**Selecting among crystals of space group P-4m2 by volume per atom**

The search covers 13 crystals of space group P-4m2 for a volume per atom of 31.09 Å³ ± 0.90 Å³. Each candidate is calculated separately with HSE06 in VASP 6.6.1. Mean atomic mass is already known for each candidate:

| candidate | mean atomic mass (u) |
|---|---|
| BaLiCuO2 | 48.0 |
| Mg2SeS | 39.9 |
| In2BiSb | 140.1 |
| Be4Te3Se | 62.2 |
| MgCdS2 | 50.2 |
| B2PN | 16.7 |
| AlCuTe2 | 86.4 |
| HgPbSe2 | 141.4 |
| GaAgTe2 | 108.2 |
| In2BiAs | 128.4 |
| GeSiC2 | 31.2 |
| GaAgSe2 | 83.9 |
| In2BiP | 117.4 |

Earlier results for crystals of space group P-4m2 mostly pair a higher mean atomic mass with a larger volume per atom. The next candidate is chosen on that basis. First run: MgCdS2, giving 24.03 Å³. AlCuTe2 follows, chosen for its higher mean atomic mass of 86.4 u. Result: 27.60 Å³. The last two results, joined by a straight line, point to a mean atomic mass of about 121.8 u. Next is In2BiP (117.4 u): 31.49 Å³. The target is met within the tolerance, and this crystal ends the search.